The task is to find, among 12 crystals that contain titanium, a crystal with a density of states near the Fermi level of 0.355 states/eV per atom, within 0.030 states/eV per atom. Candidates are calculated one after another with v2-sregTM in VASP. The geometries entering these calculations come from an earlier relaxation with r2SCAN. The candidates and their known mean atomic mass are as follows.

```
candidate	structure	mean atomic mass (u)
Ti3Al2Mo	P-3m1	48.9
Ti2NiMo	Heusler	62.6
Zr2Ti2CN3	R3m	41.5
Ti2CuMo	Heusler	63.8
Ti2RuMo	Heusler	73.2
Ti6InSn	Pm-3	65.1
TiCoSiGe	Pmn2_1	51.9
Ti2AlMo	Heusler	54.7
TiAlAg2	P4/mmm	72.6
TiV2C2	R-3m	34.8
TiSi	Pnma	38.0
Ti2Cu3	I4/mmm	57.3
```

Among crystals that contain titanium, a higher mean atomic mass has mostly been found together with a higher density of states near the Fermi level in earlier results. The search makes use of this.

1. The calculation for Ti2NiMo, the first candidate, yields 0.523 states/eV per atom.
2. Since the value lies above the target, Ti2Cu3 follows, with its lower mean atomic mass of 57.3 u. It yields 0.661 states/eV per atom.
3. This departs from the rule of thumb: Ti2Cu3 lies further from the target. The mean atomic mass is thus not the only factor, and the search proceeds. Since the value lies above the target, Ti3Al2Mo follows, with its lower mean atomic mass of 48.9 u. It yields 0.430 states/eV per atom.
4. This is too high, so a crystal with a lower mean atomic mass is chosen next: TiSi, with a mean atomic mass of 38.0 u. It gives 0.293 states/eV per atom.
5. From the last two results, a linear estimate places the target near a mean atomic mass of 42.9 u. Zr2Ti2CN3, with 41.5 u, is the nearest candidate left and gives 0.353 states/eV per atom.

With this value the target of 0.355 states/eV per atom is met within the tolerance, and this crystal is taken as the one sought.